The task is to find the biaxial strain in the (0001) plane at which GaBPN (P3m1) has a shear modulus of 112.07 GPa, within 0.60 GPa. I use PBEsol in Quantum ESPRESSO for the calculations. Keep in mind that the calculations cover just 0, +1.2, +2.4 and +3.6 %. Values in between were not computed.

At 0 %, the first result is 119.23 GPa.

Too high on the first run, at a setting that cannot be pushed further: so the remaining candidates all lie on one side. The next run uses +2.4 % and gives 111.93 GPa. That is close enough to 112.07 GPa, and the search ends.